The search covers 13 crystals that contain hafnium, with a target band gap of 1.20 eV and a tolerance of 0.10 eV. The band gap of one candidate at a time is calculated with RPBE in SIESTA. For each candidate, the mean nearest-neighbour distance from previous calculations is given in the table below.

```
candidate     structure  mean nearest-neighbour distance (Å)
HfC           rock salt                                2.338
Hf2Au            I4/mmm                                3.005
Zr3HfTiN5          Imm2                                2.250
KYHf2O6            Amm2                                2.160
ZrHfPb2O6          P4mm                                2.164
HfTiRuN3           P3m1                                2.169
HfMo2       cubic Laves                                2.850
Zr3Hf2O10          R-3m                                2.221
Hf2SnO6            C222                                1.959
BaSrZrHfO6         P2/m                                2.257
LiScZrHfO6          I-4                                2.154
HfTiSi4            F222                                2.608
MgHfZn3O6           R3m                                2.042
```

As a guide, earlier data on crystals that contain hafnium show that the band gap is mostly smaller for those whose mean nearest-neighbour distance is larger.

The calculation for Hf2SnO6, chosen first, gives a band gap of 3.45 eV.

This is above the target, so the next candidate has a larger mean nearest-neighbour distance: HfC, with a mean nearest-neighbour distance of 2.338 Å. It gives 0.00 eV.

A linear estimate based on the last two results points to a mean nearest-neighbour distance of about 2.206 Å, and Zr3Hf2O10, the nearest remaining candidate at 2.221 Å, yields 3.31 eV.

From a straight line through the last two results, the target corresponds to a mean nearest-neighbour distance of about 2.296 Å. The nearest candidate left is BaSrZrHfO6, with 2.257 Å. It gives 3.29 eV.

The search ends without a match. From the results so far and the rule that guided the search, the wanted crystal should have a mean nearest-neighbour distance between 2.257 Å and 2.338 Å, but none of the untried candidates lies in that interval. The closest result was that of HfC, at 0.00 eV.